## Finding the biaxial strain in the (0001) plane that gives WMoS4 (P-6m2) a chosen mean nearest-neighbour distance

The question here is at which biaxial strain in the (0001) plane the mean nearest-neighbour distance of WMoS4 (P-6m2) reaches 2.418 Å, within 0.001 Å. We answer it with rev-vdW-DF2 calculations in VASP. Keep in mind that runs are possible only at -0.8, 0, +0.8 and +1.6 %, and at no other setting.

First we try 0 %. The result is 2.413 Å. The result is too low. It helps to recall that stretching a crystal usually moves its atoms apart. Following that, we try +1.6 %, which gives 2.424 Å.

Putting a straight line through the last two results puts the target at roughly +0.73 %. The closest setting is +0.8 %, and there we get 2.418 Å. This result is close enough to the target of 2.418 Å, which ends the search.